This search runs through 11 crystals that contain arsenic, one calculation at a time, until one has an elastic constant C33 of 43 GPa, within 5 GPa. All calculations use PET-OMAD-S in UPET 0.3.1.

The table below gives the volume per atom for each candidate, taken from earlier calculations.

| candidate | structure | volume per atom (Å³) |
|---|---|---|
| SbAsO4 | I4_1/a | 12.2 |
| SrZn2As2 | P-3m1 | 21.8 |
| Al3In2As2P3 | R3m | 23.3 |
| K4ZnAsP | R3m | 34.3 |
| In4SbAsP2 | I-42m | 28.2 |
| AlGa7Sb2As6 | R3 | 22.1 |
| VAs | NiAs type | 14.7 |
| Al2InAs2P | P3m1 | 23.7 |
| Li4AsI | I4/mmm | 21.9 |
| GaAlAs2 | P3m1 | 22.8 |
| K2Be2BiAs | P-6m2 | 25.5 |

The choice of candidates is guided by what earlier results show for crystals that contain arsenic: a larger volume per atom usually comes with a lower elastic constant C33. First in line is SbAsO4, with a result of 172 GPa. The last result lies above the target, which calls for a larger volume per atom. The candidate AlGa7Sb2As6, at 22.1 Å³, yields 96 GPa. A straight line through the last two results puts the target at a volume per atom of about 29.0 Å³. Of the candidates left, In4SbAsP2 comes nearest (28.2 Å³), and it gives 76 GPa. To bring the value down toward the target, we take K4ZnAsP, with a larger volume per atom of 34.3 Å³. Its result is 41 GPa. The target of 43 GPa has now been reached closely enough, and this crystal ends the search after four runs.